The question is which biaxial strain in the (11-20) plane gives Li2TiMoO6 (R3) a volume per atom of 10.58 Å³, allowing 0.04 Å³. It is settled by PBE calculations in Quantum ESPRESSO. Of all possible settings, only -3, -1.5, 0, +1.5 and +3 % are covered by calculations.

The first run, at 0 %, gives 10.37 Å³.

The value so far is too low. Since stretching a crystal usually gives it more volume, the next setting is +3 %, on the side this points to. It gives 10.82 Å³.

A straight line through the last two runs reaches the target at about +1.4 %. The nearest available setting is +1.5 %, which gives 10.59 Å³.

Here the result is close enough to 10.58 Å³ to fall within the tolerance, which ends the search.